# Candidates among crystals of space group P3m1 that contain carbon for a chosen elastic constant C12

The aim is to find which of 10 crystals of space group P3m1 that contain carbon has an elastic constant C12 of 42.52 GPa, to within 5.00 GPa. The elastic constant C12 is calculated for one candidate at a time with PET-OMat-S in UPET. Earlier calculations give the following formation energy for the candidates:

```
candidate	formation energy (eV/atom)
TaMo2CN2	-0.548
Si4GeSn2C5	0.354
VSi3C4	-0.087
ZrTaC	-0.589
VTlSnC	0.939
ZrNb5CN5	-1.056
NbWC	-0.296
HfTa2SiC2	-0.614
Al5Ga5C6N2	-0.053
Ta3Nb5C8	-0.175
```

Candidates are picked using a trend seen in earlier results for crystals of space group P3m1 that contain carbon, where a higher formation energy mostly goes with a lower elastic constant C12. TaMo2CN2 is tried first and gives 199.57 GPa. As the result is too high, the search moves to a higher formation energy, choosing VTlSnC (0.939 eV/atom). This gives 39.09 GPa. The search is complete after two runs, as this is the crystal sought.